Search for the share of Si replaced by C that brings the Young's modulus of Si (diamond) to 547.57 GPa, within 40.00 GPa. The values are calculated with LDA in SIESTA. The set of possible settings is fixed. It consists of 0, 62.5, 75 and 100 %.

The first run is at 75 %. It gives 625.07 GPa.

The result exceeds the target. To find the direction, a second run is made at 62.5 %. Result: 526.10 GPa. The value 526.10 GPa at 62.5 % is within tolerance. The search ends after two runs.